# Tuning the Fermi velocity of Au (fcc) by biaxial strain in the (001) plane

Exercise: at which biaxial strain in the (001) plane does the Fermi velocity of Au (fcc) reach 14.25 ×10⁵ m/s, within 0.01 ×10⁵ m/s? We answer this with r2SCAN calculations in GPAW. The geometries used here come from an earlier relaxation with PBE. Consider only 0, +1.5, +3 and +4.5 %, since runs at any other setting are not possible here.

Start with 0 %. The result is 14.22 ×10⁵ m/s.

The first value is too low, and it was obtained at an end of the range. Only one direction is left. Setting +1.5 % gives 14.25 ×10⁵ m/s. This meets the target of 14.25 ×10⁵ m/s within the tolerance. The search ends after two runs.